Calculations with PBEsol (VASP) are used to find the strain along the line at right angles to a shortest lattice vector under uniaxial stress that brings the band gap of As2S3 (single layer) to 2.18 eV, within 0.01 eV. Calculations are available only at the following settings: -1, 0, +1 and +2 %.

Starting at 0 %, the calculation returns 2.14 eV.

The value falls short of the target, and the direction of change is not yet known. A run at +1 % gives 2.18 eV.

This lies within the tolerance, and the search ends.